### Number of layers and the band gap of HgSnSe2 (Cm)

This section asks one question. What number of layers gives HgSnSe2 (Cm) a band gap of 1.4 eV, within 0.1 eV? Runs with PBE+D3(BJ) in VASP 6.6.1 settle it. The available settings are 1, 2, 3 and 4 layers. No others can be used.

First, a run at 2 layers. It gives 0.8 eV. The value is too low. A single run gives no direction, so we try 1 layer. The result is 1.3 eV. This is close enough to the target of 1.4 eV. The search stops here.